The task is to find, among 8 films that contain phosphorus, a crystal whose electron affinity is 4.458 eV within 0.040 eV. The calculations use HSE03 in VASP 6.6.1. They are done one candidate at a time. Before these calculations, all structures had been relaxed with r2SCAN. The band gap of every candidate is known from earlier calculations. Here they are.

| candidate | crystal structure | film | band gap (eV) |
|---|---|---|---|
| AlGaIn3P5(11-20) | R3m | 6.1 Å | 1.120 |
| Ga5Sb2As2P(11-20) | R3m | 4.1 Å | 1.826 |
| In5Sb3P2(100) | Imm2 | 4.4 Å | 1.838 |
| Cd2PCl(11-20) | P3m1 | 6.4 Å | 1.720 |
| AlGaPN(11-20) | P3m1 | 3.5 Å | 3.235 |
| AlSiP3(001) | Pnma | 12.1 Å | 0.829 |
| AlP(110) | zinc blende | 13.5 Å | 1.610 |
| Al3GaInP5(11-20) | R3m | 7.8 Å | 1.892 |

Among films that contain phosphorus, a larger band gap mostly goes with a smaller electron affinity. Earlier results show this. It guides which candidate to try next. The search begins with In5Sb3P2(100), which gives 3.499 eV. Too low. The next choice is AlSiP3(001), whose band gap is smaller, at 0.829 eV. Its result is 4.527 eV. The linear estimate from the last two results is a band gap of about 0.897 eV. Among the remaining candidates, AlGaIn3P5(11-20) is nearest, with 1.120 eV. The result is 4.579 eV. AlGaIn3P5(11-20) did not behave as the rule of thumb predicts. Its result is further from the target. The band gap is only part of the picture. We are above the target. We pick a crystal with a larger band gap. That is AlP(110), with 1.610 eV, and it gives 4.453 eV. This crystal is the one sought. The search took four runs.